I want the biaxial strain in the (010) plane that brings the volume per atom of Cs4V2S5 (Cm) to 38.94 Å³, within 0.06 Å³, and I find it through PBEsol calculations in the unnamed plane-wave code. The available settings are -2.4, -1.6, -0.8 and 0 %. I cannot run the calculation at any other value.

My first run is at 0 % and gives 39.77 Å³.

At this point the result was too high. It is known that stretching a crystal usually gives it more volume, so the next run used -1.6 % and gave 38.90 Å³. With that, the target is met and no further runs are needed.